Which of 11 crystals of three elements has a density of 7.710 g/cm³, within 0.200 g/cm³? I calculate the density with MACE-MPA-0 in MACE, one candidate at a time.

The candidates and their known mean atomic mass are as follows.

| candidate | structure | mean atomic mass (u) |
|---|---|---|
| AgPdSn8 | C222 | 116.40 |
| Al5Sb2P3 | R3m | 47.14 |
| Y2Pb2O7 | Fd-3m | 64.02 |
| ZnSiTe3 | R3c | 95.25 |
| Ca2Ta2O7 | Fd-3m | 50.37 |
| HfSn3O8 | C2 | 55.22 |
| MgSiP2 | P3m1 | 28.58 |
| Cr2TeSe | P-6m2 | 77.64 |
| CsTlI3 | cubic perovskite | 143.60 |
| ScZn2Ru | Heusler | 69.20 |
| Co3Au3Sn2 | Amm2 | 125.64 |

Earlier results for crystals of three elements show that those with a higher mean atomic mass mostly have a higher density. I use this to choose the next candidate.

For Ca2Ta2O7, the first candidate, the density comes out as 6.256 g/cm³.

Below the target. A crystal with a higher mean atomic mass comes next, ScZn2Ru with 69.20 u, giving 7.482 g/cm³.

From the last two results, a linear estimate puts the target at a mean atomic mass of about 72.70 u. Among the remaining crystals, Cr2TeSe is closest with 77.64 u. It gives 6.039 g/cm³.

The result for Cr2TeSe moved away from the target, against the rule of thumb, so the mean atomic mass is not all that counts. I continue the search. Since the result is too low, the next candidate has a higher mean atomic mass. ZnSiTe3 (95.25 u) gives 5.867 g/cm³.

With ZnSiTe3 the result went the wrong way, which shows that the mean atomic mass is not the only factor. I carry on. Since the last value falls short of the target, a candidate with a higher mean atomic mass is chosen. AgPdSn8 (116.40 u) gives 7.576 g/cm³.

This is the crystal I was looking for, so the search ends here.